**On the strain along [001] under uniaxial stress required for a given transverse strain of Fe3Co5 (Pmm2)**

The question is at which strain along [001] under uniaxial stress the transverse strain of Fe3Co5 (Pmm2) reaches 0.5 %, within 0.1 %. I approached it with MACE-MPA-0 calculations in MACE 0.3.16. Runs are possible at -1.5, -0.75, +0.75 and +1.5 % and at no other settings.

At +0.75 %, the calculation gives -0.2 %. Because a crystal that is stretched in one direction usually shrinks across it, and the current value is too low, the appropriate next step is -0.75 %. The run there gives 0.2 %. Drawing a straight line through the two most recent points puts the target near -1.87 %, so the next run is at -1.5 %, the closest setting available, and it yields 0.5 %. That is close enough to the target of 0.5 %, and the search concludes after three runs.